Crystals that contain selenium with a desired maximum zone-centre phonon frequency without LO shift

Using the unnamed code with HSE06, we screen 14 crystals that contain selenium one by one for a maximum zone-centre phonon frequency without LO shift of 461.3 cm⁻¹ within 10.0 cm⁻¹. The mean atomic mass, already known, is listed for each candidate:

| candidate | structure | mean atomic mass (u) |
|---|---|---|
| MgCd2HgSe4 | I-42m | 95.70 |
| ZnSe | rock salt | 72.18 |
| AlAuSe2 | I-42d | 95.47 |
| In2Se3 | C2/m | 93.31 |
| AlCd2AgSe4 | I-42m | 84.44 |
| AlGaIn2Se4 | I-42m | 80.28 |
| ZnAu2SiSe2S2 | C2 | 88.68 |
| AlCd2AuSe4 | I-42m | 95.58 |
| Ga2Se3 | I4_1md | 75.27 |
| LiAlCd2Se4 | I-42m | 71.83 |
| Li2ZnSiSe2S2 | C2 | 41.18 |
| Al2TeSeS | Cc | 58.52 |
| MgCu2SiSe2S2 | Fmm2 | 50.19 |
| CuBSe2 | I-42d | 58.07 |

For crystals that contain selenium, earlier results link a higher mean atomic mass mostly to a lower maximum zone-centre phonon frequency without LO shift. This guides the selection.

The calculation begins with AlAuSe2 and yields 353.3 cm⁻¹.

Since the value lies below the target, we turn to AlGaIn2Se4, whose mean atomic mass is lower at 80.28 u. It gives 376.6 cm⁻¹.

The result falls short of the target. Next is LiAlCd2Se4, with a lower mean atomic mass of 71.83 u, which yields 356.7 cm⁻¹.

Against the rule of thumb, the value for LiAlCd2Se4 moved away from the target. The mean atomic mass is therefore only a partial guide, and the search proceeds. To raise the result, the next candidate has a lower mean atomic mass: Al2TeSeS at 58.52 u, yielding 462.3 cm⁻¹.

This crystal meets the target of 461.3 cm⁻¹, ending the search after four runs.